This exercise looks for a minimum direct gap of 6.41 eV, within 0.20 eV, among 13 crystals that contain caesium. Candidates are run one after the other with HSE06 in Quantum ESPRESSO. The geometries used here come from earlier relaxations with r2SCAN. The mean atomic mass needs no new calculation. Its values for all candidates are:

```
candidate         structure  mean atomic mass (u)
CsCaBr3    cubic perovskite                 82.54
CsI               rock salt                129.91
CsAu              CsCl type                164.94
CsRb2ScF6              I4/m                 46.28
CsNbO3                 Amm2                 54.76
CsMgI3             P6_3/mmc                107.58
CsKNaYCl6             F-43m                 49.66
CsF               rock salt                 75.95
CsBr              rock salt                106.41
CsMgF3     cubic perovskite                 42.84
CsClO3                  R3m                 43.27
CsCaF3     cubic perovskite                 46.00
Cs3LaBr6              Fm-3m                101.71
```

Within crystals that contain caesium, earlier results show that the minimum direct gap is mostly smaller when the mean atomic mass is higher. Candidates are chosen with this in mind.

1. Starting with CsMgF3, we get 8.98 eV.
2. The result exceeds the target. We pick a crystal with a higher mean atomic mass, Cs3LaBr6 at 101.71 u, and obtain 5.10 eV.
3. A straight line through the last two results puts the target at a mean atomic mass of about 81.83 u. Of those left, CsCaBr3 comes nearest (82.54 u), and it gives 5.75 eV.
4. Drawing a straight line through the last two results gives a mean atomic mass of about 63.08 u for the target. Next, then, is CsNbO3 (54.76 u), with 5.77 eV.
5. The value is too low. CsClO3, with a lower mean atomic mass of 43.27 u, comes next and gives 7.09 eV.
6. The last two results, joined by a straight line, point to a mean atomic mass near 49.19 u. Running CsKNaYCl6, whose mean atomic mass of 49.66 u is the nearest among those left, gives 6.36 eV.

This crystal is the one that was looked for, and the search ends.